Finding the biaxial strain in the (001) plane that gives Hf2SiGeO8 (I-4) the wanted density

This search looks for the biaxial strain in the (001) plane at which the density of Hf2SiGeO8 (I-4) equals 7.825 g/cm³, with a tolerance of 0.007 g/cm³. The calculations are done with SevenNet-0 in SevenNet. Runs can be performed at 0, +0.5, +1 and +1.5 % and at no other settings.

Starting at 0 %, the calculation returns 7.954 g/cm³. The value so far is too high. Since stretching a crystal usually lowers its density, the next setting is +0.5 %. It gives 7.910 g/cm³. A linear estimate from the last two results puts the target near +1.47 %. The closest setting available, +1.5 %, gives 7.821 g/cm³. This meets the tolerance. The search is complete.